We want to find the pressure at which the maximum zone-centre phonon frequency without LO shift of Al2GaSb2As (Imm2) reaches 361.9 cm⁻¹, within 2.0 cm⁻¹. We answer this with calculations using r2SCAN in VASP 6.6.1. Only the following settings are possible for the runs: 0, 1.5, 3, 4.5 and 6 GPa.

We begin with a run at 0 GPa. It gives 350.8 cm⁻¹. The search started at one end of the range, and the result was too low. That leaves only the settings on one side. I chose 1.5 GPa for the next run. The result was 362.2 cm⁻¹. That is close enough to the target of 361.9 cm⁻¹. The search stops here.